Among 8 crystals that contain titanium, the search looks for a density of states near the Fermi level of 0.36 states/eV per atom, within 0.01 states/eV per atom. Each candidate is calculated in turn with TASK in VASP. Structural relaxation used a different method, r2SCAN.

The mean atomic mass of each candidate is already known:

| candidate | mean atomic mass (u) |
|---|---|
| TiPbSe3 (cubic perovskite) | 98 |
| TiGa5Cu2 (I4/mmm) | 65 |
| TiMn2Ga5 (I4/mmm) | 63 |
| Ba2TiTaO6 (Fm-3m) | 60 |
| TiCoN2 (P3m1) | 34 |
| Ti4O (Pm-3m) | 41 |
| HfTi2NbN4 (P4/mmm) | 53 |
| TiSe2 (rutile) | 69 |

Earlier results for crystals that contain titanium show that those with a higher mean atomic mass mostly have a lower density of states near the Fermi level. This guides the choice here. For TiMn2Ga5, the first candidate, the result is 0.28 states/eV per atom. Too low, so next is Ba2TiTaO6, with its lower mean atomic mass (60 u). It comes out at 0.24 states/eV per atom. This runs against the rule of thumb: Ba2TiTaO6 lands further from the target. Mean atomic mass is not the only factor. To bring the value up, HfTi2NbN4 follows, whose mean atomic mass of 53 u is lower. Result: 0.36 states/eV per atom. With this result the search is complete: this crystal meets 0.36 states/eV per atom.